### Screening crystals that contain ruthenium for a given formation energy

This section describes a search among 12 crystals that contain ruthenium for a formation energy of -1.878 eV/atom, within a tolerance of 0.100 eV/atom. Each candidate was calculated in turn with MACE-MPA-0 as implemented in MACE.

From earlier calculations, the mean nearest-neighbour distance of each candidate is known. We list these values here.

| candidate | mean nearest-neighbour distance (Å) |
|---|---|
| AlNiRuMo (P4mm) | 2.56 |
| Ni2RuSn (Heusler) | 2.62 |
| CoNi2Ru2Si10 (R3m) | 2.35 |
| SrRuO3 (I4/mcm) | 2.12 |
| Co6NiRuSi16 (Fm-3m) | 2.33 |
| KLaRuSnO6 (F-43m) | 2.17 |
| Sr2TiRuO6 (I4/m) | 2.11 |
| Ca2ScRuO6 (Fm-3m) | 2.13 |
| NiCuRu (Imm2) | 2.58 |
| PtIrRu2Si4 (Pm) | 2.43 |
| YAlRu3Si (P6_3/mmc) | 2.58 |
| CuRu5 (P-6m2) | 2.64 |

For crystals that contain ruthenium, earlier results indicate that the formation energy is mostly higher where the mean nearest-neighbour distance is larger. The choice of candidates follows this trend.

We started with Sr2TiRuO6, which gives -2.619 eV/atom. Too low a value calls for a larger mean nearest-neighbour distance. The next candidate is CoNi2Ru2Si10, at 2.35 Å, and it gives -0.369 eV/atom. From the last two results, a straight line suggests a mean nearest-neighbour distance of about 2.19 Å. The nearest candidate still available is KLaRuSnO6, with 2.17 Å, and its result is -1.923 eV/atom. That matches the target of -1.878 eV/atom, so this is the crystal sought, found after three runs.